For HfMnO3 (R3c), we searched for the biaxial strain in the (0001) plane that brings the density to 7.60 g/cm³, allowing a deviation of 0.01 g/cm³, using PBE as implemented in VASP. Runs are available at -0.75, 0, +0.75 and +1.5 % and at no other settings.

A first run at 0 % returns 7.72 g/cm³. The value so far is too high. Since stretching a crystal usually lowers its density, the next run moved to +1.5 %, which gave 7.61 g/cm³. This meets the target: at +1.5 %, the result is 7.61 g/cm³, after two runs in total.